This report tracks a search among 13 crystals of the CsCl type for a density of 7.38 g/cm³ within 0.30 g/cm³, using PBEsol in Quantum ESPRESSO, one candidate per run.

The mean atomic mass is available for all candidates:

```
candidate  mean atomic mass (u)
ScCd                         79
LaTl                        172
ScPd                         76
SrLi                         47
AlCo                         43
AlAu                        112
HfCo                        119
HfPd                        142
MnPd                         81
LiCu                         35
CaCd                         76
YHg                         145
SnSb                        120
```

The choice is guided by earlier results for crystals of the CsCl type: there, a higher mean atomic mass mostly means a higher density.

The first calculation, for HfCo, gives 13.06 g/cm³. Since the value is too high, we pick SrLi, whose mean atomic mass is lower at 47 u. The result is 2.14 g/cm³. The last two results, joined by a straight line, point to a mean atomic mass near 82 u. Among those left, MnPd at 81 u is closest, and it gives 9.25 g/cm³. Too high. We move to a lower mean atomic mass and take ScPd (76 u), which gives 7.24 g/cm³. The target of 7.38 g/cm³ is met, and the search ends with this crystal.